This search covers 9 crystals that contain lithium, and the aim is a minimum direct gap of 3.070 eV within 0.100 eV. Candidates are calculated one by one with PBE in VASP 6.6.1. From earlier calculations, the formation energies of the candidates are as follows.

| candidate | structure | formation energy (eV/atom) |
|---|---|---|
| CsLiS2 | P3m1 | -0.72 |
| Li8Te3O | Pm-3m | -1.08 |
| LiTaO3 | Cmcm | -2.58 |
| LiAgCO3 | Pm | -1.29 |
| Li2MgNb2O7 | I4/mmm | -2.45 |
| CsLi3O2 | P-3m1 | -1.43 |
| Li2CeAs2 | P-3m1 | -0.99 |
| Li2Se3C | C2/m | -0.18 |
| CaLi3MnP3 | R-3 | -0.64 |

The choice draws on earlier results for crystals that contain lithium: those with a higher formation energy mostly show a smaller minimum direct gap.

For Li2CeAs2, the first candidate, the minimum direct gap comes out as 0.662 eV. With the result too low, LiTaO3 is chosen for its lower formation energy of -2.58 eV/atom. It yields 3.731 eV. A straight line through the last two results puts the target at a formation energy of about -2.24 eV/atom. Of those left, Li2MgNb2O7 comes nearest (-2.45 eV/atom), and it gives 2.101 eV. No remaining candidate has a formation energy between -2.58 eV/atom and -2.45 eV/atom, which is where the results so far and the guiding rule put the wanted crystal. The search therefore ends without finding it. The nearest value was 3.731 eV, obtained for LiTaO3.